# The thickness of a film with (11-20) faces at which SrMg2As2 (P-3m1) reaches a target mean nearest-neighbour distance

We look for the thickness of a film with (11-20) faces at which the mean nearest-neighbour distance of SrMg2As2 (P-3m1) reaches 2.7397 Å within 0.0030 Å, and answer this with HSE06 calculations in the unnamed code. Calculations are possible at 4.4, 8.8, 13.2 and 17.6 Å and at no intermediate or further settings.

We start at 8.8 Å and obtain 2.7201 Å.
The value is too low. With only one run we cannot tell the direction, so we try 4.4 Å as well and obtain 2.6790 Å.
We reverse direction and run at 13.2 Å, since the last step leads away from the target. This yields 2.7382 Å.
With this value inside the tolerance, no further run is needed.